Calculations with r2SCAN in VASP are used to determine the pressure at which GaAlN2 (P-4m2) has a change in volume per atom of −4.309 %, to within 0.300 %. No settings other than 4, 8, 12 and 16 GPa were considered in the runs.

The search opens with a run at 4 GPa, which gives −1.889 %. A value that is too high at the very end of the range leaves only one direction open. The search accordingly moves to 8 GPa, where the result is −3.605 %. The change was in the right direction but too small, so we go on to 12 GPa and obtain −5.159 %. No available setting meets the target of −4.309 % within the tolerance. The results for the neighbouring settings 8 GPa and 12 GPa bracket it, but both miss. Of the two, 8 GPa comes closest, giving −3.605 %, and linear interpolation places the target at roughly 9.8 GPa.